**Screening crystals of three elements for a target maximum zone-centre phonon frequency without LO shift**

To find a maximum zone-centre phonon frequency without LO shift of 650.19 cm⁻¹ within 20.00 cm⁻¹ among 11 crystals of three elements, we calculated the candidates one at a time with PBE in SIESTA 5.4.2.

Earlier calculations have already provided the volume per atom for all candidates. They are:

| candidate | structure | volume per atom (Å³) |
|---|---|---|
| HfPtSi | half-Heusler | 18.961 |
| LiTaO3 | R-3 | 11.542 |
| BaSnN3 | cubic perovskite | 16.342 |
| Lu3Te3N | P-62m | 27.341 |
| LiRu6P4 | P-6m2 | 13.784 |
| CdHg4Te5 | I-4m2 | 35.617 |
| MgCdS2 | P4/mmm | 19.775 |
| LiFeH4 | Cmmm | 7.629 |
| NaLuSe2 | R-3m | 25.169 |
| TlIO4 | F-43m | 24.712 |
| CaZnO2 | P-6m2 | 14.308 |

The choice is guided by earlier results for crystals of three elements, where the maximum zone-centre phonon frequency without LO shift is mostly lower when the volume per atom is larger.

We start with CdHg4Te5, which gives 150.06 cm⁻¹.

That is too low, so next comes a crystal with a smaller volume per atom: Lu3Te3N, at 27.341 Å³. It gives 639.07 cm⁻¹.

So this is the crystal we were looking for.